Among 11 crystals of space group Pnma, we are looking for a mean nearest-neighbour distance of 3.28 Å, within 0.06 Å, calculating one candidate after another with r2SCAN in VASP.

Each candidate's mean atomic mass is known in advance, and the list is below.

```
candidate  mean atomic mass (u)
ZrPtSi                    104.8
Ca2Ge                      50.9
CaGeO3                     32.1
ZrNiSi                     59.3
Sr2Ge                      82.6
CsI3                      128.4
BaPb2                     183.9
PdSn                      112.6
BaGaBO4                    40.3
Li3PO4                     14.5
Mg2Ge                      40.4
```

We lean on earlier results for crystals of space group Pnma, in which a higher mean atomic mass mostly goes together with a larger mean nearest-neighbour distance. We began with Sr2Ge, whose mean nearest-neighbour distance comes out at 3.21 Å. The result is below the target, so the next pick has a higher mean atomic mass. That is ZrPtSi, with 104.8 u, and it gives 2.58 Å. For ZrPtSi the result moved away from the target, which shows that the mean atomic mass alone does not settle it. The search continues. To bring the value up to the target, we chose a crystal with a higher mean atomic mass, namely BaPb2 at 183.9 u. The result is 3.28 Å. That matches the target of 3.28 Å, so this crystal is our answer and the search is done.